### A screen of crystals of space group P-6m2 for a chosen band gap

We sought, among 12 crystals of space group P-6m2, one with a band gap of 6.1 eV, within 0.2 eV. The band gap was calculated for one candidate at a time, using HSE06 in PySCF 2.15.1. The crystal structures used here had previously been relaxed with r2SCAN.

Known values of the mean atomic mass for all candidates are given in the following table.

| candidate | mean atomic mass (u) |
|---|---|
| InBN2 | 38.4 |
| InAlN2 | 42.5 |
| BaBi | 173.2 |
| BaSb | 129.5 |
| Ag2SnPbO4 | 75.7 |
| RbSrCO3F | 36.0 |
| BaAs | 106.1 |
| Ba2Au2CS | 118.8 |
| SiGe | 50.4 |
| KSrCO3F | 29.4 |
| Ba2Ag2CS | 89.1 |
| BaP | 84.2 |

In earlier results for crystals of space group P-6m2, those with a higher mean atomic mass were mostly found to have a smaller band gap, and the candidates were selected accordingly.

We began with Ba2Au2CS, whose band gap comes out as 0.0 eV. With the value below the target, we turned to KSrCO3F, whose mean atomic mass is lower at 29.4 u, giving 6.1 eV. This crystal is therefore the one sought, and the search ended after two runs.